Looking through crystals of space group I-42d for a set lattice parameter a

Here are 11 crystals of space group I-42d. We want one whose lattice parameter a comes to 5.81 Å, within 0.05 Å. Candidates are calculated one after another with optB88-vdW in SIESTA. Each candidate comes with a known mean atomic mass:

```
candidate  mean atomic mass (u)
AgGaS2                    60.43
ZnSnSb2                  106.90
SiSnP2                    52.19
CdGeP2                    61.75
CdPbP2                    95.39
GePbP2                    85.44
CdSnP2                    73.27
InAgS2                    71.70
ZnSiP2                    38.85
MgCdTe2                   97.98
CuSiP2                    38.39
```

Among crystals of space group I-42d, a higher mean atomic mass usually goes with a larger lattice parameter a. The search uses this as a guide.

Starting with InAgS2, we get 5.93 Å.

This is above the target. A candidate with a lower mean atomic mass should help, and CdGeP2 has one, at 61.75 u. Its result is 5.84 Å.

This crystal matches 5.81 Å closely enough. The search is over.